Using PBE in CP2K 2026.2, runs at several settings of the biaxial strain in the (100) plane are made until the volume per atom of Si2Ge3Pb (Cm) lies within 0.03 Å³ of 25.59 Å³. Calculations are available only at 0, +0.75, +1.5 and +2.25 %.

We start at 0 %, which gives 25.35 Å³. It is known that stretching a crystal usually gives it more volume. With the value so far too low, the search moves to +1.5 %, which yields 25.80 Å³. Drawing a straight line through the last two results gives about +0.80 % for the target. We use +0.75 %, the nearest available setting, and obtain 25.58 Å³. At +0.75 % the value is 25.58 Å³, which meets the target of 25.59 Å³. The search took three runs.